Out of 10 crystals that contain cadmium, we want one whose formation energy comes to -2.254 eV/atom, with a tolerance of 0.060 eV/atom. The formation energy is computed with MACE-MPA-0 in MACE, one candidate after another. Here are the volumes per atom of the candidates, all from earlier calculations.

```
candidate    structure  volume per atom (Å³)
ZnCd3O4           C2/m                 12.70
InCd2PO2        I4/mmm                 17.77
Cd2GeSnAsP3         Pm                 25.91
Mg2CdSnO4         P4mm                 14.74
MgMnCd2S4           Pm                 24.41
SrCd2IrO6        Fm-3m                 15.54
Be3CdO4          I-42m                  9.04
AlCdAuO4           R3m                 12.86
Cd2As2O7         Fd-3m                 11.22
RbYCdN2           P222                 25.10
```

Within crystals that contain cadmium, earlier results link the two properties. Crystals with a larger volume per atom mostly have a higher formation energy, and we pick the next candidate with this in mind.

For ZnCd3O4, the first crystal we try, the result is -1.191 eV/atom. Too high. We pick Be3CdO4, whose volume per atom is smaller at 9.04 Å³, and obtain -2.229 eV/atom. With this result, the crystal we were after has been found.